Here is how I searched 14 crystals of space group Cmmm for a density of 11.28 g/cm³, within 0.30 g/cm³. The runs used PBEsol in VASP, one candidate at a time. The mean atomic mass is already known for every candidate. Here it is:

```
candidate    mean atomic mass (u)
ZrHf2VO8                       52
As2O5                          33
EuCd2Ag3                      117
Pb4TeSeS2                     137
SrFe2O3                        41
BaO2                           56
CaZnF4                         30
AgBi3                         184
Fe14CoNi                       56
Al6CuPt3Rh2                    85
NbMoO4                         42
W3MoSi8                        73
FeCuCl4                        44
Fe9PtSn2                       78
```

Earlier results for crystals of space group Cmmm show that those with a higher mean atomic mass mostly have a higher density. I used that to pick the next candidate.

The first run was for BaO2. It gave a density of 5.78 g/cm³.

The value was too low, so the next candidate needed a higher mean atomic mass. Pb4TeSeS2 has 137 u. Its result was 8.04 g/cm³.

That is too low, so I picked a crystal with a higher mean atomic mass: AgBi3, at 184 u. It gave 11.14 g/cm³.

That matches 11.28 g/cm³ within the tolerance. This is the one. It took three runs.